This search looks for the pressure at which the lattice parameter c of TaNb5N6 (R32) comes to 17.26 Å, within 0.01 Å. Each run uses PBE in Quantum ESPRESSO. Only the values 0, 3, 6 and 9 GPa can be sampled in the calculations.

At 0 GPa, the first run gives 17.30 Å.

The value is too high at this point. We moved to 3 GPa, since pressure usually shortens the lattice parameters. The new value is 17.26 Å. The result is within the tolerance, so the search stops. In total we made two runs.